Locating a crystal with a chosen ionisation energy among films that contain potassium

Our target is an ionisation energy of 2.8 eV, within 0.1 eV, among 12 films that contain potassium. Candidates are calculated one at a time with PBE in CP2K. We used structures that had previously been relaxed with PBEsol.

For reference, the table below lists the band gap of each candidate, taken from earlier calculations.

```
candidate,crystal structure,film,band gap (eV)
CsRb2K3Br6(11-20),–,"7 Å, Rb at the surface",3.805
CsKBr2(11-20),–,"7 Å, Cs at the surface",3.792
KNaLi2Te2(110),Pmma,9.3 Å,2.054
K2ZnCdBi2(11-20),P-6m2,7.2 Å,0.224
Rb2K3Cl5(010),C2/m,10.7 Å,4.336
KLaTi2O6(100),I-42m,8.2 Å,2.326
K3Sb(110),Fm-3m,5.9 Å,0.198
RbK5Cl6(010),C2/m,13.4 Å,4.373
KInS2(110),I-42d,5.1 Å,2.775
K4TeSe(11-20),R-3m,8.3 Å,1.684
KY2AgO4(010),C2/m,6.8 Å,2.607
K4NiPtH4(110),P4/mmm,8.5 Å,0.161
```

Earlier work on films that contain potassium shows that their band gap and ionisation energy mostly rise together: a larger band gap tends to mean a higher ionisation energy. This informs our choice. Calculating CsKBr2(11-20) first, we find an ionisation energy of 5.4 eV. To bring the result down, we pick a crystal with a smaller band gap, namely K3Sb(110) (0.198 eV), and obtain 2.2 eV. To bring the result up, we pick a crystal with a larger band gap, namely K2ZnCdBi2(11-20) (0.224 eV), and obtain 3.7 eV. At this point the search ends without a match. Going by the results so far and the rule that guided the search, the crystal we are looking for should have a band gap between 0.198 eV and 0.224 eV, yet none of the untried candidates falls in that range. The closest we came was K3Sb(110), with 2.2 eV.